### Tuning the electron affinity of Ge (P6_3/mmc) by thickness of a hydrogen-capped film with (10-10) faces

At which thickness of a hydrogen-capped film with (10-10) faces does the electron affinity of Ge (P6_3/mmc) reach 3.63 eV, within 0.01 eV? Calculations with WC in SIESTA answer this. The structures used here come from an earlier relaxation with PBEsol. The data set covers 6.9, 10.4, 13.9 and 17.3 Å and no other settings.

We start at 10.4 Å. This gives 3.45 eV. This is below the target, and the direction is not yet known. The next run is at 13.9 Å and gives 3.57 eV. The direction is right, but the step was too small. A run at 17.3 Å gives 3.62 eV. This is within the tolerance. The search ends here.